The question is which of 10 crystals that contain lanthanum has a volume per atom of 18.4 Å³, within 0.4 Å³. The volume per atom is calculated for one candidate at a time with PBE in VASP 6.6.1.

For all candidates, the mean atomic mass is available beforehand, as listed below.

| candidate | structure | mean atomic mass (u) |
|---|---|---|
| LaYSc2O6 | Pm | 41.4 |
| LaGaGe | I-4m2 | 93.8 |
| La3ScO6 | R3 | 55.8 |
| LaMg2 | Cmcm | 62.5 |
| LaCo2BP | Cmcm | 59.7 |
| La6Fe6P17 | I-43m | 58.5 |
| Sr3LaSi8 | R32 | 52.2 |
| LaZn3Si2 | P6/mmm | 65.2 |
| LaFe4Si2 | Pnnm | 59.8 |
| La3ScAl2O9 | P4/mmm | 44.0 |

Earlier results for crystals that contain lanthanum show that those with a higher mean atomic mass mostly have a larger volume per atom. This guides the choice of candidates. The first calculation concerns LaGaGe. Its volume per atom comes out at 23.7 Å³. Since the value exceeds the target, the next candidate should have a lower mean atomic mass. The calculation for LaZn3Si2, whose mean atomic mass is 65.2 u, gives 18.5 Å³. The crystal thus meets the target of 18.4 Å³, and the search concludes.